## Crystals that contain tellurium selected by density

This section identifies which of 13 crystals that contain tellurium has a density of 5.915 g/cm³, within 0.090 g/cm³. The density is calculated for one candidate at a time with PBE in VASP 6.6.1.

The following table gives the known mean atomic mass of every candidate.

```
candidate           mean atomic mass (u)
Ge4Sn3Te7 (C2/m)                   110.0
In2Ge2Te4S (Cm)                    101.9
NaSbTeSe (R3m)                      87.8
ScTe (NiAs type)                    86.3
Cd4Fe2Te3Se3 (Pm)                   98.4
Pb8Te3Se3S2 (Pmm2)                 146.3
HgZnTe2 (P6_3mc)                   130.3
Cd4Te2SeS (P4/mmm)                 102.0
Mn6TeSe5 (R32)                      71.0
AgTeSe2 (I4/mmm)                    98.4
ScAuTe2 (R3m)                      124.3
Sn6TeSe3S2 (Cm)                     95.1
ZnW6SiTe6 (P-6)                    140.2
```

Earlier calculations on crystals that contain tellurium indicate that mean atomic mass and density mostly rise together: a higher mean atomic mass usually accompanies a higher density. The candidates are chosen accordingly.

Calculated first, Sn6TeSe3S2 has a density of 5.255 g/cm³.

As the result falls short of the target, the next candidate has a higher mean atomic mass. This is Ge4Sn3Te7, at 110.0 u, which gives 6.179 g/cm³.

Following a straight line through the two most recent results leads to a mean atomic mass near 105.7 u. The next candidate is therefore Cd4Te2SeS, at 102.0 u, giving 6.598 g/cm³.

Against the expected trend, Cd4Te2SeS gives a result further from the target. The mean atomic mass is evidently not the only factor, and the search goes on. Since the result is too high, Cd4Fe2Te3Se3 is chosen next for its lower mean atomic mass (98.4 u). Its calculation yields 5.384 g/cm³.

This is too low, so a crystal with a higher mean atomic mass is taken next: In2Ge2Te4S, whose mean atomic mass is 101.9 u. It gives 5.841 g/cm³.

This crystal thus meets the target of 5.915 g/cm³ within the tolerance and ends the search after five runs.